Share of Al replaced by Ga as a control on the density of AlP (zinc blende)

Which share of Al replaced by Ga gives AlP (zinc blende) a density of 3.718 g/cm³, within 0.090 g/cm³? We answer this with LDA calculations in GPAW. We restrict the search to 0, 25, 50, 75 and 100 %, since these are the only settings at which a run is possible.

A first calculation at 50 % gives 3.280 g/cm³. We fall short of the target, but one point does not tell us which way to move. A second run at 100 % gives 4.167 g/cm³.

If we draw a straight line through the last two results, it hits the target near 75 %. At 75 %, the nearest setting, we obtain 3.723 g/cm³. This result meets the target within the tolerance, and the search ends.